A search among crystals of three elements for a chosen effective electron mass

In this section I look among 14 crystals of three elements for one whose effective electron mass is 0.21 mₑ, to within 0.03 mₑ. Each candidate was calculated in turn with rev-vdW-DF2, using CP2K 2026.2.

I begin with the minimum direct gap of the candidates, known from earlier calculations and given in the table below.

\begin{tabular}{lrr}
\hline
candidate & structure & minimum direct gap (eV) \\
\hline
Sc3InO6 & Pm & 2.6 \\
KNbO3 & cubic perovskite & 2.1 \\
SrBrF & P4/nmm & 5.0 \\
NaSbF6 & Fm-3m & 4.2 \\
Al7Sb3As4 & R3m & 0.5 \\
ScCuS2 & P3m1 & 1.5 \\
BaMg2Sb2 & P-3m1 & 1.2 \\
HfGe5N8 & R-3m & 0.7 \\
Na4HgP2 & R-3m & 1.0 \\
SrTiO3 & Imma & 1.9 \\
AlIn3N4 & R-3m & 0.6 \\
SrTiO3 & cubic perovskite & 2.2 \\
Hf4Se7S & P3m1 & 1.3 \\
Na6BrCl5 & Cmmm & 4.7 \\
\hline
\end{tabular}

For crystals of three elements, previous results indicate that the effective electron mass is mostly larger when the minimum direct gap is larger. This tells me which candidate to take next.

The search starts with SrTiO3 (cubic perovskite). Its effective electron mass is 0.55 mₑ. The result is above the target. Moving to a smaller minimum direct gap, I took Al7Sb3As4, at 0.5 eV, which gives 0.09 mₑ. From the last two results, a linear estimate gives a minimum direct gap of about 0.9 eV for the target. The candidate left with the closest minimum direct gap is Na4HgP2 (1.0 eV), and it gives 0.21 mₑ. The calculation for Na4HgP2 gives 0.21 mₑ, which satisfies the target. I needed three runs in all.